## What strain along [111] under uniaxial stress gives GaSb (zinc blende) the wanted maximum zone-centre phonon frequency without LO shift

Question: at which strain along [111] under uniaxial stress does the maximum zone-centre phonon frequency without LO shift of GaSb (zinc blende) reach 225.80 cm⁻¹, within 0.40 cm⁻¹? I answer it with PBEsol calculations in VASP 6.6.1. My calculations are restricted to -3, -1.5, 0, +1.5 and +3 %, so the answer has to come from those runs.

Starting point: 0 %, giving 220.20 cm⁻¹. Too low, and the direction is unknown after one run. Second run at +1.5 %: 218.13 cm⁻¹. Taking the last two points as a straight line puts the target at roughly -4.1 %, so I go to -3 %, the nearest setting. It gives 226.84 cm⁻¹. The target lies between the results at -3 % and 0 %, so I run -1.5 % next, between the two. Result: 225.80 cm⁻¹. Close enough to 225.80 cm⁻¹. I stop the search after four runs.

For reference, here are all the runs, in the order I ran them.

```
strain (%)  max. phonon at Γ, no LO shift (cm⁻¹)
0                                         220.20
1.5                                       218.13
-3                                        226.84
-1.5                                      225.80
```